At which strain along [100] under uniaxial stress does the density of V4FeCuO12 (P-1) reach 4.009 g/cm³, within 0.007 g/cm³? We answer this with calculations using LDA in the unnamed code. Runs are available at -1, -0.5, 0, +0.5 and +1 % and at no other settings.

We start at +0.5 % and get 3.962 g/cm³. A value that is too low can be corrected with some basic physics: stretching a crystal usually lowers its density. So we move to 0 %. This gives 3.989 g/cm³. A linear estimate from the last two runs points to about -0.37 %. The nearest setting available is -0.5 %, and there the result is 4.008 g/cm³. This result is close enough to the target, so the search stops after three runs.